Among 14 crystals of space group P3m1, which one has a Young's modulus of 161.61 GPa to within 7.00 GPa? We calculate the Young's modulus with PBEsol in VASP, taking one candidate at a time. Earlier calculations provide the mean nearest-neighbour distance of every candidate. These values are collected in the following table.

```
candidate   mean nearest-neighbour distance (Å)
MgHg2Te3                                 2.8057
MgCdS2                                   2.4698
YBiO3                                    2.3069
GaIn2N3                                  2.0458
Si7C                                     2.1789
AlIn2P2N                                 2.2782
MgZn8CdO10                               1.9822
Be3HgSe2S2                               2.1786
GaB2SbP2                                 2.1118
Ga2BiAs                                  2.5339
Ca2PCl                                   2.7787
Al2GaNi2                                 2.4127
CuAsS2                                   2.3052
CsTiTlCl6                                2.5510
```

Among crystals of space group P3m1, a larger mean nearest-neighbour distance mostly goes with a lower Young's modulus, as earlier results show. This tells us which candidates to try first. Our first calculation is for CuAsS2, and the result is 101.22 GPa. The result lies below the target, and we therefore turn to a crystal with a smaller mean nearest-neighbour distance: GaIn2N3, whose mean nearest-neighbour distance is 2.0458 Å. It gives 160.28 GPa. Since the result falls within the tolerance, the search ends with this crystal.